Task: find which of 12 crystals that contain nitrogen has an effective electron mass of 0.49 mₑ within 0.01 mₑ, calculating the effective electron mass with WC in FLEUR MaX-R8.1 for one candidate at a time. All structures had been relaxed with PBEsol first.

Band gap for each candidate, from earlier calculations:

```
candidate,structure,band gap (eV)
YSc2In2N5,P-1,1.4
ScIn2N3,P-3m1,1.2
YSc2InN4,R-3m,0.7
B4PN3,Cm,1.1
Sc2GaN3,Immm,0.8
Li4NCl,R-3m,1.7
GaN,zinc blende,1.7
Sc6GaInN8,C2/m,0.6
Sc2GaN3,I4/mmm,0.4
Al2GaN3,Immm,2.6
AlBN2,P3m1,4.1
Sc2AlN3,I-4m2,2.0
```

Guide: for crystals that contain nitrogen, earlier results show a larger effective electron mass mostly where the band gap is larger.

The first run, for YSc2In2N5, gives 0.45 mₑ. Below the target, so a larger band gap is needed: GaN, at 1.7 eV, gives 0.16 mₑ. Against the rule of thumb, GaN lands further from the target. Band gap alone does not decide, and the search goes on. Since the result falls short of the target, we moved to a larger band gap and calculated Al2GaN3 (2.6 eV), obtaining 0.38 mₑ. Too low, hence AlBN2, with band gap 4.1 eV, which is larger. It gives 0.49 mₑ. This matches 0.49 mₑ within the tolerance, so this crystal is the one looked for.